Using PET-OMat-S in UPET, we look for the share of As replaced by Si at which W2As3 (C2/m) reaches a lattice parameter c of 9.6767 Å, allowing a deviation of 0.0020 Å. It is worth keeping in mind that the runs are limited to a fixed set of settings, namely 0, 5.56, 8.33 and 16.67 %.

The search begins at 16.67 %, where the value is 9.6511 Å. Since the first run, made at the end of the range, gave a value that was too low, every setting that could raise it lies on the same side. We take 5.56 % next and find 9.6833 Å. The linear estimate from the last two runs is about 7.8 %. The nearest available setting is 8.33 %, and there the value is 9.6760 Å. This is within the tolerance of the target, so the search ends here.